Dependence of the density of Nb2Cr2CN (P4mm) on biaxial strain in the (001) plane

This search determines the biaxial strain in the (001) plane that brings the density of Nb2Cr2CN (P4mm) to 7.969 g/cm³ (tolerance 0.010 g/cm³). Each run is a PBEsol calculation in VASP. Runs are available only at -2.25, -1.5, -0.75 and 0 %.

At 0 %, the starting point, the result is 7.882 g/cm³. Because stretching a crystal usually lowers its density, a value that is too low calls for a move toward -1.5 %. That run gives 8.051 g/cm³. A straight line through the last two runs reaches the target at about -0.77 %. The nearest available setting, -0.75 %, gives 7.965 g/cm³. The search is complete after three runs, since this value is within the tolerance.